The volume per atom of Au4NCl (I-4m2) should come to 17.161 Å³, give or take 0.090 Å³. We vary the pressure and compute the volume per atom with PET-OMAD-S in UPET. We can only run the calculations at 0, 4, 8 and 16 GPa.

A first calculation at 8 GPa returns 16.621 Å³.

The value so far is too low. Since pressure lowers the volume per atom, the next setting is 0 GPa. It gives 17.694 Å³.

The linear estimate is about 4.0 GPa. We use 4 GPa, the nearest setting, and obtain 17.104 Å³.

This is within the tolerance, so the search ends.

The following table gives every run in sequence.

```
pressure (GPa)	volume per atom (Å³)
8	16.621
0	17.694
4	17.104
```